The task is to find, among 10 crystals of space group P3m1 that contain arsenic, a crystal with a volume per atom of 23.029 Å³ give or take 0.500 Å³. We work through the candidates one by one, using revTPSS in VASP. Here is the mean atomic mass of each candidate, known before the search begins.

```
candidate	mean atomic mass (u)
GaInAs2	83.60
AlGa2AsN2	44.89
Ga2AsP	61.34
HfTiAsC	78.32
AlGaInAs3	72.72
Al3Sb2As	66.56
In2AsP	83.88
GaAlAs2	61.64
AlGa2Sb2As	80.81
Al2AsP	39.96
```

Among crystals of space group P3m1 that contain arsenic, a higher mean atomic mass usually goes with a larger volume per atom, according to earlier results. This helps us decide which candidate to try next. The first candidate is AlGa2AsN2, and its volume per atom comes out at 14.425 Å³. Too low. The next candidate should have a higher mean atomic mass, so we pick AlGaInAs3, with 72.72 u, and get 24.731 Å³. Drawing a straight line through the last two results, we expect the target near a mean atomic mass of 68.12 u. The closest remaining candidate is Al3Sb2As, at 66.56 u, which gives 27.263 Å³. With Al3Sb2As we ended up further from the target, contrary to the rule of thumb. Clearly mean atomic mass does not decide everything, and we continue. We are too high, which points to a crystal with a lower mean atomic mass. With 61.34 u, Ga2AsP fits, and it gives 21.541 Å³. From a straight line through the previous two results, the target should sit at a mean atomic mass near 62.70 u. The best match left is GaAlAs2, whose mean atomic mass is 61.64 u, and it gives 22.890 Å³. So this crystal is the one we were searching for, and we can stop here.